For Sc4InN5 (Immm), the biaxial strain in the (100) plane is sought at which the volume per atom equals 11.39 Å³ within a tolerance of 0.02 Å³. The calculations are done with PET-OMat-S+D3(BJ) in UPET 0.3.1. Only the settings -0.75, 0, +0.75 and +1.5 % are available for the runs.

At +1.5 %, the first calculation yields 11.78 Å³.

The result so far is too high, and since stretching a crystal usually gives it more volume, the setting 0 % is the appropriate next step. It gives 11.52 Å³.

Taking the last two runs and assuming a straight line, the target is expected near -0.75 %. The nearest possible setting is -0.75 %, and it gives 11.39 Å³.

This lies within the tolerance of the target value, and no further runs are needed.

The runs described above are listed in the table below, in the order in which they were carried out.

```json
[
  {"strain (%)": 1.5, "volume per atom (Å³)": 11.78},
  {"strain (%)": 0, "volume per atom (Å³)": 11.52},
  {"strain (%)": -0.75, "volume per atom (Å³)": 11.39}
]
```